### Formation energy across crystals that contain palladium: search for a target value

Among 10 crystals that contain palladium, we look for one whose formation energy equals −0.79 eV/atom, within 0.07 eV/atom, calculating one candidate after another with PBE+U in VASP 6.6.1. For all candidates, the mean atomic mass is available beforehand, as listed below.

```json
[
  {"candidate": "CsFePdF5", "structure": "Imma", "mean atomic mass (u)": 48.8},
  {"candidate": "EuMg2InPd3", "structure": "Pmmn", "mean atomic mass (u)": 90.7},
  {"candidate": "YMn4Pd3O12", "structure": "Im-3", "mean atomic mass (u)": 41.0},
  {"candidate": "Eu2Pd5Sn4", "structure": "Cmce", "mean atomic mass (u)": 119.2},
  {"candidate": "EuPd2Bi2", "structure": "P4/nmm", "mean atomic mass (u)": 156.6},
  {"candidate": "Na3Mn2PdO6", "structure": "C2/m", "mean atomic mass (u)": 31.8},
  {"candidate": "CrPd2O4", "structure": "spinel", "mean atomic mass (u)": 47.0},
  {"candidate": "LiFePdF6", "structure": "P-31c", "mean atomic mass (u)": 31.5},
  {"candidate": "Eu3Pd20As6", "structure": "Fm-3m", "mean atomic mass (u)": 104.6},
  {"candidate": "VPdPb3O6", "structure": "R-3c", "mean atomic mass (u)": 79.5}
]
```

Among crystals that contain palladium, a higher mean atomic mass mostly goes with a higher formation energy, according to earlier results. The search uses this to choose among the candidates.

A calculation on Eu3Pd20As6 opens the search and returns −0.52 eV/atom. Too high, so we turn to EuMg2InPd3, whose mean atomic mass of 90.7 u is lower. It gives −0.56 eV/atom. This is too high, so the next candidate has a lower mean atomic mass: VPdPb3O6, at 79.5 u. It gives −1.43 eV/atom. The search closes without a result after three runs. To reach −0.79 eV/atom, the crystal needs mean atomic mass between 79.5 u and 90.7 u, according to the results so far and the search rule. The untried candidates all fall outside that range. Of the computed crystals, EuMg2InPd3 gives the closest value, −0.56 eV/atom.